Using PET-OMat-S in UPET, we search for the pressure that brings the volume per atom of Al3Ni2Cu3 (P4mm) to 11.5 Å³, accepting any result within 0.1 Å³. The setup allows runs at 0, 5, 10 and 15 GPa only, and nothing in between.

Our first calculation was done at 10 GPa. It gives 11.8 Å³. Our current value was too high. Physics helps here: pressure lowers the volume per atom. That fixes the side of the next setting, 15 GPa, and the run there gave 11.5 Å³. This lies close enough to the target value of 11.5 Å³, so no further runs are needed.